At which strain along [100] under uniaxial stress does the density of SiGe5Sn2 (Pm) come to 5.08 g/cm³, within 0.01 g/cm³? Calculations with PET-OMAD-S in UPET answer this. Results are available for 0, +1.5, +3 and +4.5 %, and nowhere in between.

A first calculation at 0 % yields 5.19 g/cm³.

It is known that stretching a crystal usually lowers its density. With the current value too high, the next setting is +1.5 %, and it gives 5.16 g/cm³.

A linear estimate from the previous two runs gives about +5.5 %. Next comes +4.5 %, the nearest available setting, with 5.08 g/cm³.

That result is close enough to 5.08 g/cm³, and the search stops after three runs.